Using the share of Ga replaced by Al to bring the band gap of Ga3In4As7 (C2) to a wanted value

Problem: at which share of Ga replaced by Al does the band gap of Ga3In4As7 (C2) reach 1.37 eV, within 0.03 eV? We answer this with mBJ calculations in VASP 6.6.1. The crystal structures used here had previously been relaxed with PBEsol. Calculations are available only at the following settings: 0, 33.3, 66.7 and 100 %.

The first run, at 0 %, gives 0.87 eV. Here the first result is too low, and it came from an extreme setting. That leaves settings on one side only. Taking 33.3 % next, we obtain 1.07 eV. Still short of the target, so we continue to 66.7 %, which gives 1.27 eV. That step went the right way but not far enough, so the next run is at 100 %, further on. It gives 1.44 eV. Here the search ends without success. The results for 66.7 % and 100 %, two neighbouring settings, bracket the target of 1.37 eV, and neither is close enough. We report 100 % as the closest, with 1.44 eV. A straight line between the two would reach the target at about 86 %.